**Search among crystals of space group Cm that contain sulfur for a specified band gap**

The aim is to identify, among 11 crystals of space group Cm that contain sulfur, one whose band gap equals 0.38 eV within 0.09 eV. Each candidate is calculated separately in VASP using HSEsol. The calculations start from structures that had already been relaxed at the PBE level. The mean atomic mass of each candidate is already known and is listed below.

\begin{tabular}{lr}
\hline
candidate & mean atomic mass (u) \\
\hline
MnZnCd2S4 & 59 \\
Ge5Te3SeS & 86 \\
Zn3Be2Te3S2 & 66 \\
Ge3TeSeS & 76 \\
Zn2SeS & 60 \\
Cd2SeS & 84 \\
Pt2Pb3SeS4 & 122 \\
Sn2Pb3SeS4 & 107 \\
Ge2Sb2S5 & 61 \\
Li4SiGeS6 & 27 \\
Ba4Cu2S3O3 & 68 \\
\hline
\end{tabular}

For crystals of space group Cm that contain sulfur, previous results show a tendency for the band gap to be smaller where the mean atomic mass is higher. This is used to guide the search.

1. The search begins with Cd2SeS, for which the calculated band gap is 1.60 eV.
2. With the value too high, Sn2Pb3SeS4 is chosen next for its higher mean atomic mass of 107 u. The calculation returns 0.39 eV.

With this result inside the tolerance, the crystal sought has been found after two runs.